The goal is the biaxial strain in the (0001) plane that brings the volume per atom of VMoS4 (P-6m2) to 16.710 Å³, within 0.020 Å³. We calculate with PBE+D3(BJ) in VASP 6.6.1. For this question, the data set offers runs at -0.5, 0, +0.5 and +1 % and nowhere else.

The first run, at 0 %, gives 16.846 Å³. So far the result is too high. Because stretching a crystal usually gives it more volume, the next run uses -0.5 % and obtains 16.701 Å³. That matches the target of 16.710 Å³ within the tolerance, and the search ends after two runs.